Using PBE in VASP 6.6.1, we calculate the Fermi velocity of Cu2AgPt (P2/m) at several settings of the biaxial strain in the (001) plane, looking for the one that gives 7.430 ×10⁵ m/s within 0.030 ×10⁵ m/s. Before these calculations, the crystal structures had been relaxed with a different method, PBEsol. Runs are available at -1, 0, +1 and +2 % and at no other settings.

A first calculation at 0 % yields 7.376 ×10⁵ m/s. That is too low. With one run we cannot yet tell which way to go, so we try +2 % next and get 7.654 ×10⁵ m/s. With the target between the runs at 0 % and +2 %, the natural next step is +1 %. There we obtain 7.525 ×10⁵ m/s. No setting reaches the target within the tolerance. The target of 7.430 ×10⁵ m/s lies between the results for the neighbouring settings 0 % and +1 %, but neither result is close enough. The closest is 0 %, with 7.376 ×10⁵ m/s. A straight line between the two results reaches the target at about +0.4 %.